**Strain along [100] under uniaxial stress as a means of setting the density of Si5GeC4 (Imm2)**

The question taken up next concerns Si5GeC4 (Imm2): which strain along [100] under uniaxial stress gives it a density of 3.663 g/cm³, to within 0.005 g/cm³? It is settled by calculations with r2SCAN in VASP 6.6.1. Calculations are available at -2, -1, 0, +1 and +2 % and at no other settings.

Starting at 0 % gives a value of 3.637 g/cm³. With the current result too low, the next step follows from the fact that stretching a crystal usually lowers its density. That step is −2 %, and its value is 3.680 g/cm³. Fitting a straight line to the last two runs gives an estimate of about −1.2 % for the target. With −1 % as the nearest available setting, the result is 3.660 g/cm³. This lies within the tolerance of the target, and the search ends after three runs.